### Finding the share of As replaced by Bi that gives NiAsP (Pca2_1) a desired mean nearest-neighbour distance

Using the unnamed code with PBEsol, we looked for the share of As replaced by Bi at which NiAsP (Pca2_1) attains a mean nearest-neighbour distance of 2.3318 Å, accepting results within 0.0060 Å. Runs are available at 0, 25, 50, 75 and 100 % and at no other settings.

The first run, at 100 %, gives 2.3775 Å. Because the first run was already at a limit of the range and came out too high, the remaining choices all fall on one side. 75 % was next in line and produced 2.3496 Å. From a straight line through the last pair of results, the target should be reached near 59 %. The nearest setting available to us is 50 %, and it yields 2.3177 Å. The search ends without a match. Settings 50 % and 75 % are neighbours, and their results bracket the target of 2.3318 Å without either falling within the tolerance. The closest is 50 %, with 2.3177 Å. Interpolating linearly between them puts the target at roughly 61 %.